Among 9 crystals that contain silicon, I search for a density of 5.1 g/cm³ within 0.2 g/cm³, using PBEsol in the unnamed plane-wave code for one candidate after another.

The mean atomic mass of each candidate is already known and is listed below.

| candidate | mean atomic mass (u) |
|---|---|
| TiTaSi (P3m1) | 85.63 |
| Si2Ge3Sn (Cmc2_1) | 65.46 |
| ZrHfSi2O8 (Cm) | 37.82 |
| NbWSiGe (Pmm2) | 94.37 |
| CeCo2Si2 (I4/mmm) | 62.83 |
| Si5C3 (Amm2) | 22.06 |
| TaSiC2 (R3m) | 58.26 |
| Zr2Hf4TiIrSi8 (Pm) | 85.07 |
| WSiO4 (Cmmm) | 45.99 |

Among crystals that contain silicon, those with a higher mean atomic mass have mostly shown a higher density in earlier results. I relied on this when selecting candidates.

I start with TiTaSi, whose density comes out at 8.8 g/cm³.

To bring the value down, I pick WSiO4, with a lower mean atomic mass (45.99 u), and get 8.2 g/cm³.

Since the value is above the target, I choose Si5C3, whose mean atomic mass is lower at 22.06 u. Its result is 3.0 g/cm³.

The last two results, joined by a straight line, suggest a mean atomic mass of about 31.72 u. I take ZrHfSi2O8 (37.82 u) as the nearest candidate left and get 5.4 g/cm³.

The search ends here with no match. Judging by what I have computed and by the rule I followed, the mean atomic mass should lie between 22.06 u and 37.82 u. Among the candidates I have not yet tried, none lies there. Of all the crystals I did compute, ZrHfSi2O8 came closest, with 5.4 g/cm³.